Problem: 13 crystals that contain carbon are candidates for a shear modulus of 78.4 GPa, within 4.0 GPa. We calculate them one by one with PET-OMAD-S in UPET 0.3.1.

From earlier calculations, the candidates have the following values of formation energy.

```
candidate,structure,formation energy (eV/atom)
NbAl2C3,Immm,0.120
Ge5C3,P-43m,0.565
Ta3W3C5,Cm,-0.319
HfTaC2,P4/nmm,-0.879
Si4GeSnPbC5,Cm,0.488
Ta3AlC,Pm-3m,-0.285
TiNbCN,P4/mmm,-1.184
GeSn2Pb4C,P3m1,0.624
TiSi2C3,I-4m2,-0.115
Zr3TaC4,Pm-3m,-0.911
Zr2HfWC4,Cm,-0.759
Ta3VMoC5,R3m,-0.485
Ti4C3N,Pm-3m,-1.228
```

Use the trend found earlier for crystals that contain carbon: a higher formation energy mostly means a lower shear modulus.

Calculating HfTaC2 first yields a shear modulus of 169.0 GPa. Too high, so the next pick has a higher formation energy: Si4GeSnPbC5, 0.488 eV/atom, giving 78.6 GPa. This is the one looked for. It agrees with 78.4 GPa within the tolerance.